We have 11 crystals that contain cobalt, and we want the one whose formation energy comes to −0.2700 eV/atom, give or take 0.0300 eV/atom. Each candidate gets its own PBEsol calculation in Quantum ESPRESSO.

The table below lists the mean nearest-neighbour distance for each candidate, taken from earlier calculations.

| candidate | mean nearest-neighbour distance (Å) |
|---|---|
| CoPdGe2 (P2_1) | 2.39 |
| Co2Cu (P-3m1) | 2.43 |
| NbCo6Si6 (P6/mmm) | 2.34 |
| ZrCo6Si6 (P6/mmm) | 2.35 |
| Co2Ni3Pt3 (P4mm) | 2.50 |
| Co2PtIr (I-4m2) | 2.60 |
| MnCoNi6 (P4/mmm) | 2.45 |
| MnFe2Co2 (C2/m) | 2.42 |
| CoPdSi4 (P4/mmm) | 2.34 |
| Co3RuSi8 (R-3m) | 2.29 |
| CoAu3 (Cu3Au type) | 2.80 |

To choose the next candidate, we lean on earlier results for crystals that contain cobalt, which show that those with a larger mean nearest-neighbour distance mostly have a higher formation energy.

1. Our first choice is Co3RuSi8, and we get −0.5033 eV/atom.
2. With the value below the target, MnFe2Co2 is tried next for its larger mean nearest-neighbour distance of 2.42 Å. The result is 0.0556 eV/atom.
3. The result exceeds the target, so a smaller mean nearest-neighbour distance is needed. NbCo6Si6 has 2.34 Å and gives −0.6162 eV/atom.
4. The linear estimate from the last two results is a mean nearest-neighbour distance of about 2.38 Å. We take CoPdGe2 (2.39 Å), the closest one left, and get −0.2553 eV/atom.

This is the crystal we were looking for, so the search ends here.